## A hunt through films with (010) faces for a given band gap

Among 10 films with (010) faces, we search for one with a band gap of 2.182 eV, within 0.200 eV, calculating each candidate in turn with PBE in Quantum ESPRESSO. Each candidate's mean nearest-neighbour distance comes from earlier calculations and appears in the table below.

| candidate | crystal structure | film | mean nearest-neighbour distance (Å) |
|---|---|---|---|
| Al2Ni3Sb2(010) | Cm | 7.9 Å | 2.47 |
| CaF2(010) | Pnma | 5.5 Å | 2.22 |
| BaLaBi(010) | Imm2 | 10.4 Å | 3.45 |
| GaAlN2(010) | Cm | 7.9 Å | 1.87 |
| YTaO4(010) | P2/c | 16.6 Å | 1.97 |
| CoNiSiGe(010) | Pmc2_1 | 11.8 Å | 2.29 |
| VSi(010) | Amm2 | 7.5 Å | 2.47 |
| Na2ZnGeO4(010) | C2/m | 7.6 Å | 1.99 |
| HfTiO4(010) | Pc | 10.0 Å | 1.89 |
| Ti2CrN3(010) | Immm | 6.3 Å | 2.05 |

Among films with (010) faces, a larger mean nearest-neighbour distance mostly goes with a smaller band gap, according to earlier results. The search uses this to pick its next candidate.

The search starts with Ti2CrN3(010). Its band gap is 0.000 eV. Since the value lies below the target, we choose GaAlN2(010) for its smaller mean nearest-neighbour distance, 1.87 Å. Its result is 2.098 eV. This crystal fits the target, and the search finishes after two runs.